The task is to find the strain along [0001] under uniaxial stress at which LuZn3As2P (P-6m2) has a density of 5.344 g/cm³, to within 0.004 g/cm³. The calculations use PET-OMAD-S in UPET. Keep in mind that runs are possible only at -1, -0.5, 0, +0.5 and +1 %.

Our first calculation is at −1 %. It gives 5.384 g/cm³. The value so far is too high. Since stretching a crystal usually lowers its density, the next run uses 0 %, which gives 5.343 g/cm³.

That is within the tolerance, and the search ends here. Interpolated between the runs, exactly 5.344 g/cm³ corresponds to about −0.024 %.